Calculations with WC in SIESTA are used to identify which of 9 crystals that contain magnesium has a band gap of 1.017 eV, within 0.100 eV. The candidates are treated one at a time. The calculations were performed on structures relaxed beforehand with r2SCAN.

For all candidates, the mean atomic mass is available beforehand. The values are as follows.

```
candidate          mean atomic mass (u)
Mg2Cd2Te3S (Pmm2)                 86.04
MgTiO3 (R-3)                      24.03
Mg3WO6 (R-3)                      35.27
MgSnO3 (R-3)                      38.20
Mg4TeSe3 (P3m1)                   57.72
MgCdSn2O6 (R3)                    47.01
Mg3As2 (Pn-3m)                    44.55
K2MgC2O6 (R-3m)                   20.23
Mg4PbSe2S3 (I4mm)                 55.85
```

In earlier results for crystals that contain magnesium, the mean atomic mass and the band gap mostly move in opposite directions: a higher mean atomic mass goes with a smaller band gap. This is used to select candidates.

A first calculation for K2MgC2O6 yields 3.995 eV. As the value exceeds the target, the next candidate is chosen with a higher mean atomic mass. This is Mg4TeSe3 (57.72 u), which yields 1.685 eV. The result lies above the target. Moving to a higher mean atomic mass, the next candidate is Mg2Cd2Te3S, at 86.04 u, and it gives 1.111 eV. This crystal is the one looked for, and no further candidates need to be examined.